# Determination of the biaxial strain in the (111) plane at which Ca3SbN (Pm-3m) attains a specified minimum direct gap

At which biaxial strain in the (111) plane does the minimum direct gap of Ca3SbN (Pm-3m) come to 0.21 eV, to within 0.01 eV? This is answered here by PBEsol calculations using VASP 6.6.1. The available settings are restricted to -3, -2, -1 and 0 %.

The first run, at −1 %, gives 0.27 eV.

As the result is too high and a single run does not indicate the direction, a second calculation is performed at 0 %, yielding 0.31 eV.

Moving this way led away from the target, so the next run is made at −3 %, yielding 0.17 eV.

A linear estimate from the last two results places the target near −2.1 %. The closest setting available is −2 %, which yields 0.22 eV.

Agreement with the target within the tolerance is reached, and the search is closed, four runs having been made.